Finding the share of Pd replaced by Ir that gives NiPdSi (P-62m) a target density

We ask at which share of Pd replaced by Ir the density of NiPdSi (P-62m) reaches 9.9 g/cm³, within 0.2 g/cm³, and answer with PBEsol calculations in VASP. Runs are available at 0, 33.3, 66.7 and 100 % and at no other setting.

Our first run uses 66.7 % and returns 11.4 g/cm³. This is too high, and one run does not show which way to go, so we try 33.3 % next. It gives 10.0 g/cm³. The value is close enough to the target, so the search concludes after two runs.